A wanted Fermi velocity and where to find it among crystals of space group Imm2

The question is which of 15 crystals of space group Imm2 has a Fermi velocity of 10.49 ×10⁵ m/s within 0.20 ×10⁵ m/s. To answer it, we calculate the Fermi velocity with PBEsol in Quantum ESPRESSO 7.5, taking the candidates one by one.

Earlier calculations provide the mean nearest-neighbour distance for each of the candidates, and we collect these values in the table that follows.

```
candidate  mean nearest-neighbour distance (Å)
FeCoNi                                  2.4439
Ag3Sn                                   2.8794
TaCrN2                                  2.1018
NbNiPt                                  2.6721
WMoN2                                   2.1609
MnFeCo2                                 2.4224
CrCoCu                                  2.4308
CoRu3                                   2.5610
NiCuRu                                  2.5183
NiPtMo                                  2.6204
Ru3Mo                                   2.6453
TiTaN2                                  2.1687
TaNbAsP                                 2.5387
ZrVN2                                   2.1278
CoNiRu                                  2.4784
```

Since earlier results for crystals of space group Imm2 mostly pair a larger mean nearest-neighbour distance with a higher Fermi velocity, we can use the mean nearest-neighbour distance to steer the search among these candidates.

The search opens with WMoN2, whose calculated Fermi velocity is 5.92 ×10⁵ m/s.

As the last result is too low, we pick Ru3Mo, whose mean nearest-neighbour distance of 2.6453 Å is larger, and find 4.96 ×10⁵ m/s.

Against the rule of thumb, the result for Ru3Mo moved away from the target, so the mean nearest-neighbour distance alone does not settle the matter. We proceed with the next step. Since the value is too low, the search turns to a larger mean nearest-neighbour distance, choosing Ag3Sn (2.8794 Å). It gives 10.39 ×10⁵ m/s.

This crystal thus meets the target of 10.49 ×10⁵ m/s within the tolerance, and the search is complete after three runs.